At which biaxial strain in the (10-10) plane does the volume per atom of GaIn3N4 (P3m1) come to 14.46 Å³, within 0.03 Å³? Runs with PBEsol in VASP were made to find out. Only the settings 0, +1.2, +2.4 and +3.6 % were available for the runs.

The first run, at +1.2 %, gave 14.66 Å³.

So far the value had been too high. It is known that stretching a crystal usually gives it more volume. On that basis 0 % was chosen next, and it gave 14.46 Å³.

With this the target was reached within the tolerance. The search took two runs in total.